# The biaxial strain in the (001) plane at which SiO2 (rutile) attains a given volume per atom

A search was made for the biaxial strain in the (001) plane at which the volume per atom of SiO2 (rutile) equals 8.269 Å³ to within 0.020 Å³, using rigid-ion Morse as implemented in LAMMPS. Only the settings -2, -1, 0, +1 and +2 % can be examined, as the runs are restricted to these values.

The first calculation, at 0 %, gives 8.353 Å³.

It is known that stretching a crystal usually gives it more volume. As the result so far was too high, the search continued with -1 %, yielding 8.258 Å³.

That result falls within the tolerance, which brought the search to an end.